At which biaxial strain in the (10-10) plane does the strain normal to the plane of SiO2 (P6_222) come to -1.93 %? The tolerance is 0.20 %. To answer this, I ran PBE calculations in Quantum ESPRESSO 7.5. Runs are possible only at the following settings: -2, -1, +1 and +2 %.

At -2 %, the first run gives 2.02 %. So far the result is too high. Since a crystal that is stretched in a plane usually gets thinner across it, the next setting should be -1 %. The run with -1 % gives 1.01 %. A linear estimate from the last two runs puts the target near +1.9 %. The closest setting I can use is +2 %. The result there is -2.01 %. This is within the tolerance. The search is complete.